## The biaxial strain in the (100) plane that gives FeMoAs2 (Pmn2_1) a chosen density

This entry records a search for the biaxial strain in the (100) plane at which FeMoAs2 (Pmn2_1) attains a density of 8.14 g/cm³ to within 0.02 g/cm³, using PET-OMat-S in UPET. For this question the available runs cover -4.5, -3, -1.5 and 0 % only.

The opening run is made at 0 % and comes out at 8.07 g/cm³. The value so far is too low, and since stretching a crystal usually lowers its density, the next setting to try is -1.5 %, which gives 8.19 g/cm³. Although -1.5 % and 0 % are adjacent settings whose results enclose the target of 8.14 g/cm³, neither falls within the tolerance, so the search finds no match. Of the two, -1.5 % comes closest at 8.19 g/cm³. A linear interpolation between them suggests the target would be reached near -0.9 %.